# Finding a crystal with a chosen substitution energy among zinc-doped crystals

Among 12 zinc-doped crystals, a crystal is sought whose substitution energy is 2.8 eV, within 0.1 eV. Each candidate is calculated in turn with SevenNet-l3i5, using SevenNet. Earlier calculations give the distance to the site's neighbours of each candidate, listed below.

| candidate | crystal structure | defect | mean distance to neighbours (Å) |
|---|---|---|---|
| AlGaIn2O6 | P-6m2 | Zn-doped, cell of 30 atoms | 2.1688 |
| NaLiN2O6 | R-3 | Zn-doped, cell of 40 atoms | 2.1404 |
| Al4Bi2O9 | Pbam | Zn-doped, cell of 30 atoms | 2.1020 |
| Al3GaO6 | Cm | Zn-doped, cell of 40 atoms | 2.1012 |
| Co2NiRuSi8 | P4/mmm | Zn-doped, cell of 24 atoms | 2.5397 |
| CaLiP | P-62m | Zn-doped, cell of 27 atoms | 2.9760 |
| MgB2 | P6/mmm | Zn-doped, cell of 72 atoms | 2.4968 |
| Al8Cu3Ru | C222 | Zn-doped, cell of 36 atoms | 2.6283 |
| Sc2InN3 | P-3m1 | Zn-doped, cell of 36 atoms | 2.2991 |
| Al4Ga3P7 | R3m | Zn-doped, cell of 42 atoms | 2.3902 |
| Al3Cu2 | P-3m1 | Zn-doped, cell of 30 atoms | 2.6984 |
| V2AlC | P6_3/mmc | Zn-doped, cell of 32 atoms | 2.8322 |

Among zinc-doped crystals, a larger distance to the site's neighbours has in earlier results mostly gone with a lower substitution energy. The search makes use of this.

1. For the first candidate, Zn-doped V2AlC, the substitution energy is found to be 0.2 eV.
2. As the value is below the target, Zn-doped Sc2InN3 is tried next, having a smaller distance to the site's neighbours (2.2991 Å). It yields 0.2 eV.
3. Since the result is too low, Zn-doped Al3GaO6 is chosen next for its smaller distance to the site's neighbours of 2.1012 Å. The result is 2.8 eV.

This crystal is the one sought, and the search ends here.